# Progress on finding a wanted minimum direct gap among crystals of space group R-3 that contain oxygen

Our aim is a crystal with a minimum direct gap of 1.488 eV, within 0.100 eV, among 9 crystals of space group R-3 that contain oxygen. We calculate candidates one after the other with PW91 in GPAW 26.7.0. We relax the crystal structures with PBEsol before these calculations.

The following table gives the known mean atomic mass for each candidate.

```
candidate,mean atomic mass (u)
LiNbO3,29.6
TiHgB2O6,36.6
TaNbAg2O6,58.6
Li2MgC2O6,14.4
BaTiB2O6,30.3
GePbB2O6,39.7
GaInO3,46.5
SiPbB2O6,35.3
SnPbB2O6,44.4
```

Earlier results for crystals of space group R-3 that contain oxygen show that those with a higher mean atomic mass mostly have a smaller minimum direct gap, and this guides the choice.

The first candidate is TiHgB2O6, and its minimum direct gap comes out at 2.443 eV.

The result is too high, so we move to a crystal with a higher mean atomic mass: GaInO3, with 46.5 u. It gives 1.969 eV.

The linear estimate through the last two points is a mean atomic mass of 56.5 u. The nearest candidate still open is TaNbAg2O6, with 58.6 u. The result is 1.519 eV.

With this result the crystal matches 1.488 eV, and the search stops after three runs.